**Search among crystals that contain aluminium for a target minimum direct gap**

This search looked among 11 crystals that contain aluminium for one with a minimum direct gap of 2.83 eV, within 0.20 eV. Candidates were calculated one after another using HSEsol in VASP. Before these calculations, all structures were relaxed with PBEsol.

Each candidate's mean atomic mass was known beforehand, as listed here.

```
candidate           mean atomic mass (u)
AlGa2As3 (Imm2)                     65.2
ScAl2GaN4 (Pm)                      28.1
YScAl2O6 (R32)                      28.4
Al2SbAs (P3m1)                      62.7
AlIn2Cu3O6 (P-3m1)                  45.3
Ga3AlAs4 (P3m1)                     67.0
AlSb (Pa-3)                         74.4
Al3GaO6 (R3)                        24.7
AlInB2N4 (P3m1)                     27.4
ScAl4BN6 (P3m1)                     20.6
ScAl2In3N6 (Cm)                     44.0
```

For crystals that contain aluminium, earlier results indicated that the minimum direct gap is mostly smaller where the mean atomic mass is higher. This was used to pick candidates.

1. AlGa2As3 was taken as the first candidate. Its minimum direct gap was 1.67 eV.
2. The result was below the target, and the next candidate was chosen with a lower mean atomic mass. This was AlIn2Cu3O6 (45.3 u), which gave 2.90 eV.

This crystal satisfied the target within the tolerance, and no further candidates were checked.